This section shows how the shear strain between [001] and [110] needed for a mean nearest-neighbour distance of 2.679 Å in MgCu (CsCl type) can be found by calculation. We accept a deviation of 0.001 Å and use r2SCAN in VASP 6.6.1. Only the settings 0, +0.75, +1.5 and +2.25 % are available for the calculations.

A first calculation is made at 0 %. The result is 2.698 Å. Since the first run sat at the edge of the available settings and its value was too high, the remaining settings all lie on one side. Of these, +1.5 % is tried next and gives 2.679 Å. This is within the tolerance of the target, so the search ends here after two runs.